The search seeks, among 9 crystals of space group I-42m that contain selenium, one with a lattice parameter a of 5.6121 Å to within 0.0400 Å, calculating each candidate in turn with PET-MAD-S 1.6 in UPET. Known values of mean atomic mass for the candidates are as follows.

| candidate | mean atomic mass (u) |
|---|---|
| TiAg4Se4 | 88.36 |
| Mg4TeSe2S | 51.85 |
| Ga4GeSb2Se | 84.25 |
| GaInCu2Se4 | 78.44 |
| ZnCu2GeSe4 | 72.62 |
| ZrHf2SnSe8 | 99.89 |
| GaInTl2Se4 | 113.65 |
| In4GeSb2Se | 106.80 |
| Al4GeSb2Se | 62.88 |

Earlier results for crystals of space group I-42m that contain selenium show that those with a higher mean atomic mass mostly have a larger lattice parameter a, which guides the choice of candidates. For Ga4GeSb2Se, the first candidate, the lattice parameter a comes out as 5.9306 Å. To lower the result, GaInCu2Se4, with a lower mean atomic mass of 78.44 u, is calculated next: 5.7032 Å. A straight line through the last two results puts the target at a mean atomic mass of about 76.11 u. Of those left, ZnCu2GeSe4 comes nearest (72.62 u) and gives 5.5680 Å. The results so far and the search rule place the sought crystal at a mean atomic mass between 72.62 u and 78.44 u, but none of the remaining candidates falls in this range. The closest result, 5.5680 Å, was obtained for ZnCu2GeSe4.